**Formation energy of crystals of space group Imm2: search for a target value**

This search looked among 10 crystals of space group Imm2 for one with a formation energy of -1.7440 eV/atom, within 0.0300 eV/atom, calculating one candidate after another with PET-MAD-S 1.6+D3(BJ) in UPET 0.3.1.

The candidates, with their mean atomic mass as already known:

```
candidate	mean atomic mass (u)
Al5As3P2	42.16
Al5SbAs3P	51.24
AlB3N4	14.43
Zn3SeS2	56.54
W2TeSe3	122.03
YSc2Al2N5	30.28
Al4GaSb5	78.65
ZrHfGa2P4F2	57.11
Be2HgTe2Se	92.13
TaNbP2	83.95
```

Among crystals of space group Imm2, earlier results had shown that the formation energy was mostly higher where the mean atomic mass was higher. The candidates were picked with this in mind. First, TaNbP2 was calculated: -1.1057 eV/atom. The value was above the target. A lower mean atomic mass was needed, and YSc2Al2N5, at 30.28 u, gave -1.7393 eV/atom. The crystal sought had been found, after two runs.